At what biaxial strain in the (010) plane does the density of Ag3Sb (Pmmn) come to 9.222 g/cm³, within 0.008 g/cm³? The runs below, done with CHGNet 0.3.0 in the chgnet package, answer this. Keep in mind that we can run it at -1, 0, +1 and +2 %, and at no other setting.

Starting at -1 %, the result was 9.327 g/cm³. The value so far is too high. Since stretching a crystal usually lowers its density, the next setting belongs on the side that corrects this, so I tried +1 %, which gives 9.223 g/cm³. That meets the target within the tolerance, so there was no need to go further. In all, the search used two runs.